# Tuning HfAl2 (P6_3/mmc) to a set volume per atom through the biaxial strain in the (0001) plane

Question: at which biaxial strain in the (0001) plane does the volume per atom of HfAl2 (P6_3/mmc) reach 17.8 Å³, within 0.1 Å³? Calculations with r2SCAN in VASP answer it. Runs are available only at 0, +1, +2 and +3 %.

The search starts at 0 %. The result is 17.0 Å³.
The value is too low, and stretching a crystal usually gives it more volume. So +2 % comes next. It gives 17.5 Å³.
A straight line through the last two runs reaches the target at about +3.2 %. The nearest setting available is +3 %. It gives 17.8 Å³.
This is within the tolerance. The search ends.